### Finding a given maximum zone-centre phonon frequency without LO shift among crystals of space group P4/nmm

The maximum zone-centre phonon frequency without LO shift of 11 crystals of space group P4/nmm is calculated one by one with PET-MAD-S 1.6+D3(BJ) (UPET 0.3.1) until one reaches 425.2 cm⁻¹ within 10.0 cm⁻¹. Earlier calculations give the following mean nearest-neighbour distance for the candidates.

| candidate | mean nearest-neighbour distance (Å) |
|---|---|
| SrPbBr4 | 2.980 |
| SrPbCl4 | 2.822 |
| BaPbF4 | 2.379 |
| CaPbF4 | 2.274 |
| SrPbF4 | 2.322 |
| PbO | 2.317 |
| BaLiTeF | 2.714 |
| ZnSe | 2.497 |
| CuBr | 2.490 |
| SrPbH4 | 2.213 |
| LaBiS2O | 2.514 |

Among crystals of space group P4/nmm, those with a larger mean nearest-neighbour distance have mostly had a lower maximum zone-centre phonon frequency without LO shift in earlier results, so the search uses mean nearest-neighbour distance as a guide.

First candidate: CaPbF4. Maximum zone-centre phonon frequency without LO shift: 457.2 cm⁻¹.

Above target. The next candidate, PbO, has a larger mean nearest-neighbour distance of 2.317 Å and returns 418.5 cm⁻¹.

This crystal fits. No further candidates checked.